## Picking a crystal by volume per atom from among crystals of space group Pm

Our goal is to find, among 12 crystals of space group Pm, a crystal with a volume per atom of 21.85 Å³, to within 0.60 Å³. The volume per atom is calculated with PBEsol in VASP, one candidate at a time. For every candidate we already know the mean atomic mass, listed below.

```
candidate,mean atomic mass (u)
Al5GaSbAs5,58.42
MnFe2PtB4,50.62
CoNi2PtGe4,82.74
K8SiSn3O12,37.04
Si4GeC,32.83
Si6GeSn,44.98
SrHfZn3CdSb4,106.17
Ge3SnSe2S2,69.83
GaB2AsN4,27.79
YSc3Al2N6,30.15
TiSi5N8,21.45
Mg3Zn4CdO8,35.93
```

To choose the next candidate, we lean on earlier results for crystals of space group Pm, which show that those with a higher mean atomic mass mostly have a larger volume per atom.

We begin with YSc3Al2N6. The calculation gives 11.35 Å³.

As the result falls short of the target, Ge3SnSe2S2, with a higher mean atomic mass of 69.83 u, is calculated next and gives 22.19 Å³.

So this crystal is the one we wanted, and we are done.